Setting the volume per atom of Co2SiGe (Pmc2_1) by adjusting the strain along [100] under uniaxial stress

Which strain along [100] under uniaxial stress brings the volume per atom of Co2SiGe (Pmc2_1) to 12.366 Å³, give or take 0.007 Å³? The calculations below, done with PBE in VASP, settle it. The available runs are at -1.6, -0.8, 0, +0.8 and +1.6 %, and computing at any other setting was not possible.

First try: 0 %, which gives 12.439 Å³. Given that stretching a crystal usually gives it more volume and that the result is too high, -1.6 % is next. That run returned 12.367 Å³. Close enough: the result is within tolerance, and two runs were needed in total.